**A target electron affinity among films with (11-20) faces**

This search covers 11 films with (11-20) faces. The target is an electron affinity of 3.262 eV, within 0.040 eV. LAK calculations in VASP 6.6.1 are run for one candidate at a time. All calculations start from structures that PBE had already relaxed. The band gap of each candidate is known from earlier calculations. The values are listed below.

```json
[
  {"candidate": "SiGe2Sn(11-20)", "crystal structure": "R3m", "film": "4.2 Å, H-capped", "band gap (eV)": 2.29},
  {"candidate": "NaBiTeSe(11-20)", "crystal structure": "R3m", "film": "4.4 Å", "band gap (eV)": 1.95},
  {"candidate": "Al5SbAs3P(11-20)", "crystal structure": "R3m", "film": "8.2 Å", "band gap (eV)": 1.38},
  {"candidate": "NaYbS2(11-20)", "crystal structure": "R-3m", "film": "7.8 Å", "band gap (eV)": 3.16},
  {"candidate": "GaInSb2(11-20)", "crystal structure": "P3m1", "film": "6.8 Å", "band gap (eV)": 0.73},
  {"candidate": "Mg2AsI(11-20)", "crystal structure": "R3m", "film": "8.8 Å", "band gap (eV)": 1.88},
  {"candidate": "Ga2SbAs(11-20)", "crystal structure": "P3m1", "film": "10.6 Å", "band gap (eV)": 1.08},
  {"candidate": "Al4InAs2P3(11-20)", "crystal structure": "R3m", "film": "4.0 Å", "band gap (eV)": 2.56},
  {"candidate": "GaInSbAs(11-20)", "crystal structure": "P3m1", "film": "8.7 Å", "band gap (eV)": 1.36},
  {"candidate": "CdZnS2(11-20)", "crystal structure": "R3m", "film": "8.0 Å", "band gap (eV)": 2.62},
  {"candidate": "Al2GaSb2As(11-20)", "crystal structure": "P3m1", "film": "4.3 Å", "band gap (eV)": 1.82}
]
```

Earlier results for films with (11-20) faces show that those with a larger band gap mostly have a smaller electron affinity. This trend guides the choice of candidates.

1. Candidate one is GaInSb2(11-20). Its calculated electron affinity is 4.275 eV.
2. Too high, so we move to a larger band gap. The candidate is NaBiTeSe(11-20), at 1.95 eV. The calculation yields 3.051 eV.
3. A straight line through the last two results puts the target at a band gap of about 1.74 eV. Of the crystals left, Al2GaSb2As(11-20) comes nearest with 1.82 eV, and it gives 3.528 eV.
4. The target is lower than this result. A candidate with a larger band gap is therefore chosen. Mg2AsI(11-20), at 1.88 eV, gives 3.420 eV.

After four runs, the screening stops without a suitable crystal. The wanted band gap should lie between 1.88 eV and 1.95 eV, given the results and the rule that guided the search. No candidate left to try falls inside this window. The nearest value came from Mg2AsI(11-20), with 3.420 eV.